The share of Na replaced by Cs at which NaI (rock salt) reaches the wanted Poisson's ratio

I looked for the share of Na replaced by Cs at which NaI (rock salt) has a Poisson's ratio of 0.2766, within 0.0050. The runs used PET-OMAD-S in UPET. The calculations can only be done at 0, 25, 75 and 100 %, so those are the values to pick from.

I started at 0 %. That gave 0.2622. My first run was at an end of the range. The value came out too low. That leaves settings on one side only, so I moved to 25 %. It gives 0.2850. The search ends without a match. The target of 0.2766 lies between the results for 0 % and 25 %, which are neighbouring settings. Both miss the tolerance. 25 % comes closest, with 0.2850. A line between the two points gives about 16 %.